**Effect of biaxial strain in the (11-20) plane on the density of AlN (wurtzite)**

At what biaxial strain in the (11-20) plane does the density of AlN (wurtzite) come to 3.201 g/cm³, within 0.006 g/cm³? Calculations with PET-OMat-S in UPET answer this. The computed data cover only the settings 0, +0.8, +1.6 and +2.4 %.

At +0.8 % the result is 3.164 g/cm³. The value so far is too low. Since stretching a crystal usually lowers its density, the next run uses 0 %, which gives 3.200 g/cm³. This meets the target within the tolerance and concludes the search.